**Finding a crystal with a set ionisation energy among films that contain bismuth**

Which of 12 films that contain bismuth has an ionisation energy of 6.839 eV, within 0.100 eV? The ionisation energy is calculated with HSE06 in the unnamed code, one candidate at a time. Previous calculations provide the band gap for each candidate, shown in the table.

<table>
<tr><th>candidate</th><th>crystal structure</th><th>film</th><th>band gap (eV)</th></tr>
<tr><td>BiVO4(100)</td><td>I4_1/amd</td><td>11.0 Å</td><td>3.8</td></tr>
<tr><td>LaBiO4(001)</td><td>C2/c</td><td>6.2 Å</td><td>2.4</td></tr>
<tr><td>SrAgBiSe3(010)</td><td>P2_1/m</td><td>4.2 Å</td><td>2.5</td></tr>
<tr><td>GaBiTeO6(11-20)</td><td>P312</td><td>10.4 Å</td><td>3.6</td></tr>
<tr><td>Bi2SeO6(110)</td><td>Ccce</td><td>8.0 Å</td><td>4.0</td></tr>
<tr><td>Sr2ZnBiP(010)</td><td>P2_1/m</td><td>8.9 Å</td><td>1.3</td></tr>
<tr><td>InBiO3(11-20)</td><td>R3c</td><td>8.8 Å</td><td>3.7</td></tr>
<tr><td>Sr2ScBiO6(11-20)</td><td>R-3</td><td>5.8 Å</td><td>3.0</td></tr>
<tr><td>GaBiO3(001)</td><td>Pcca</td><td>19.8 Å</td><td>3.0</td></tr>
<tr><td>LaBiTeO2(100)</td><td>I4mm</td><td>6.1 Å</td><td>0.7</td></tr>
<tr><td>NbBiO4(110)</td><td>Cmc2_1</td><td>3.8 Å</td><td>4.4</td></tr>
<tr><td>Bi2SO2(001)</td><td>Pnnm</td><td>7.6 Å</td><td>2.5</td></tr>
</table>

In earlier results for films that contain bismuth, band gaps and ionisation energies mostly rise together: a larger band gap, a higher ionisation energy. The selection follows this trend.

Starting with BiVO4(100), the ionisation energy comes out at 8.183 eV.

The result is above the target. We move to a smaller band gap and take SrAgBiSe3(010) (2.5 eV), which gives 5.641 eV.

Too low, so next comes a crystal with a larger band gap: InBiO3(11-20), at 3.7 eV. It gives 6.840 eV.

It meets the target 6.839 eV, and the search ends with this crystal.